### Determining the pressure that yields a target lattice parameter c in Ti4AlCoN2 (P-6m2)

Calculations with r2SCAN in VASP 6.6.1 are used to find the pressure at which the lattice parameter c of Ti4AlCoN2 (P-6m2) matches 12.993 Å, with a tolerance of 0.005 Å. Runs were possible at 0, 1.5, 3 and 4.5 GPa only, and the discussion below is confined to these settings.

A first run is made at 0 GPa, yielding 13.058 Å. At 3 GPa, the calculation gives 12.990 Å. This setting was selected because the preceding value was too high and because pressure usually shortens the lattice parameters. With this result, the target of 12.993 Å is met within the tolerance, and the search concludes after two runs.